## Finding a chosen band gap among crystals that contain antimony

Among 12 crystals that contain antimony, one is wanted with a band gap of 0.364 eV, give or take 0.060 eV. The band gap comes from HSE06 calculations in VASP, run for one candidate at a time.

From earlier calculations, the candidates have the following values of volume per atom.

```
candidate         structure  volume per atom (Å³)
MgAgSb         half-Heusler                 23.00
ZnSiBiSb         I2_12_12_1                 28.88
MgGeSb2               I-42d                 31.30
GaHgSbTe                R3m                 31.80
Al3B3SbP2N3            P31m                 12.25
GaIn6Sb7                 R3                 34.09
In2SbAs                P3m1                 31.75
Al8Ga2Sb5AsP4            C2                 24.78
ZnSnSb2               I-42d                 31.54
InB4Sb4P                I-4                 18.82
Ga4SbAs3              P-43m                 24.29
Cu3AgSb4S8               Pm                 21.66
```

The choice here is guided by earlier results for crystals that contain antimony, where a larger volume per atom has mostly come with a smaller band gap. Starting with GaHgSbTe, the calculation gives 0.195 eV. That is below the target. Next comes ZnSiBiSb, with a smaller volume per atom of 28.88 Å³, and it gives 0.407 eV. So this is the crystal in question, and the search stops after two runs.